Task: pick out, from 14 crystals that contain phosphorus, one with a density of 5.18 g/cm³ (within 0.10 g/cm³). The density comes from r2SCAN runs in VASP, one crystal per run. The mean atomic mass is already known for every candidate. It is listed below.

| candidate | mean atomic mass (u) |
|---|---|
| Ru4BiP (P4mm) | 107.4 |
| CsSnP (P4/nmm) | 94.2 |
| AlGa2InSb3P (Pm) | 84.7 |
| Ca3Ag3AsP2 (P-62c) | 64.5 |
| Ag6SbPS6 (R3) | 70.9 |
| GaIn3SbAs2P (Pm) | 89.6 |
| B3P2N (Imm2) | 18.1 |
| Al2Ga2PN3 (Cm) | 33.3 |
| Ba2Cu2AsP (P-6m2) | 84.6 |
| Ga3P2N (Imm2) | 47.5 |
| Ga8As5P3 (P2) | 64.1 |
| NaPF4 (R-3m) | 21.7 |
| AlIn3P4 (Cmce) | 61.9 |
| Ag6SbPTe6 (R3m) | 111.8 |

For crystals that contain phosphorus, earlier results link mean atomic mass and density. Where the mean atomic mass is higher, the density is mostly higher too. That steers the search.

B3P2N comes first. Its density is 3.12 g/cm³. This is below the target. Next comes Ga3P2N, whose mean atomic mass is higher: 47.5 u. It gives 4.67 g/cm³. A straight line through the last two results puts the target at a mean atomic mass of about 57.2 u. Of the candidates left, AlIn3P4 comes nearest, at 61.9 u, and it gave 5.14 g/cm³. This is the crystal we were looking for.